### AlBPN (P-6m2): share of Al replaced by Ga required for a given mean nearest-neighbour distance

We seek the share of Al replaced by Ga that brings the mean nearest-neighbour distance of AlBPN (P-6m2) to 1.8120 Å, within 0.0010 Å, using LDA calculations in CP2K. Given: calculations can be carried out at 0, 33.3, 66.7 and 100 % and at no intermediate or further setting.

The first run is at 66.7 % and gives 1.8158 Å. The value is too high. One run does not give the direction, so a second run follows at 0 %: 1.8083 Å. A straight line through the last two runs reaches the target at about 33 %. The nearest available setting is 33.3 %, which gives 1.8120 Å. That meets the target of 1.8120 Å within the tolerance, so no further run is needed.